We ask at which biaxial strain in its plane the minimum optical phonon frequency of TaS2 (single layer) reaches 227.0 cm⁻¹, within 1.0 cm⁻¹, and answer this with LDA calculations in VASP 6.6.1. Runs are available at 0, +0.8, +1.6 and +3.2 % and at no other settings.

The first run, at +1.6 %, gives 220.2 cm⁻¹. Since the result is too low and one run alone does not show the direction, a second run followed at +0.8 %. It yields 223.8 cm⁻¹. The linear estimate based on the last two runs is about +0.09 %. Running at 0 %, the nearest setting on offer, gives 227.1 cm⁻¹. That result lies within the tolerance, and no further runs were needed. The search took three runs in total.